This section describes a search: at which biaxial strain in the (100) plane does the minimum direct gap of NaSb (P2_1/c) come to 0.58 eV, within 0.01 eV? The calculations were done with PBEsol, using the unnamed plane-wave code. We can run the calculation at -2.4, -1.6, -0.8 and 0 %, and at no other setting.

Our starting point is 0 %, which gives 0.60 eV. Because the first run already sat at the end of the range and came out too high, every remaining setting lies on one side of it. We therefore continued with −0.8 % and obtained 0.58 eV. Since this is within the tolerance, we stop here.